At which biaxial strain in the (001) plane does the volume per atom of SiO2 (rutile) reach 7.631 Å³, within 0.020 Å³? Calculations with PBE in Quantum ESPRESSO 7.5 answer this. Runs are available only at -3.6, -2.4, -1.2 and 0 %.

The first run, at 0 %, gives 8.056 Å³. So far the value was too high. The next setting, -1.2 %, lies on the side indicated by the fact that stretching a crystal usually gives it more volume. Its result was 7.914 Å³. A linear estimate points to roughly -3.6 %, so the next run is at the nearest setting, -3.6 %. It gives 7.644 Å³. This meets the target of 7.631 Å³ within the tolerance, and the search stops after three runs.